# Finding the biaxial strain in its plane that gives BiCl3 (single layer) a set minimum direct gap

Using GLLB-SC in GPAW, we searched for the biaxial strain in its plane giving a minimum direct gap of 5.44 eV for BiCl3 (single layer), to within 0.02 eV. The geometries used here came from an earlier relaxation with PBEsol. The available runs covered -2.4, -1.2, 0, +1.2 and +2.4 % and no other settings.

We started at 0 %, which gave 5.65 eV. The result exceeded the target. To find the direction, a second run followed at −2.4 %, which gave 5.77 eV.

Reversing direction, we ran at +1.2 %, with a result of 5.56 eV. Following a straight line through the previous two runs to about +3.3 %, we ran at the nearest setting, +2.4 %, and obtained 5.45 eV. That result lay close enough to the target of 5.44 eV, so no further runs were made.